My aim was a crystal with a substitution energy of -2.687 eV, within 0.300 eV, chosen from 11 point defects in crystals that contain nitrogen. I calculated each candidate's substitution energy in turn with SevenNet-0+D3(BJ) in SevenNet. Earlier calculations already give the change in volume per atom of each candidate, and I have collected them in the table below.

| candidate | crystal structure | defect | change in volume (%) |
|---|---|---|---|
| Si3N4 | P6_3/m | O-doped, cell of 28 atoms | 0.36 |
| TaNb2N3 | Cm | Hf-doped, cell of 36 atoms | 0.50 |
| Sc4AlN5 | R-3m | Hg-doped, cell of 40 atoms | 3.07 |
| GaN | wurtzite | Si-doped, cell of 36 atoms | 4.52 |
| Sn3N4 | P31c | O-doped, cell of 28 atoms | 0.53 |
| ZnGeN2 | R3m | S-doped, cell of 28 atoms | 5.15 |
| Y2ScInN4 | P4mm | S-doped, cell of 32 atoms | 3.38 |
| Hf3N4 | I-43d | Y-doped, cell of 28 atoms | 1.87 |
| YSc5In2N8 | R3m | C-doped, cell of 48 atoms | 0.65 |
| Sc2GaInN4 | P2_1/m | Cd-doped, cell of 32 atoms | 2.15 |
| Sc3In2N5 | R-3m | Al-doped, cell of 30 atoms | -2.19 |

To pick the next candidate, I leaned on a pattern seen in earlier results for point defects in crystals that contain nitrogen: where the change in volume per atom is larger, the substitution energy is mostly higher as well. The search opens with O-doped Si3N4, whose substitution energy turns out to be -1.190 eV. Since the value is too high, I chose Al-doped Sc3In2N5, with a change in volume per atom of -2.19 %, which is smaller. The result is -2.506 eV. This is the crystal I was looking for, and the search ends after two runs.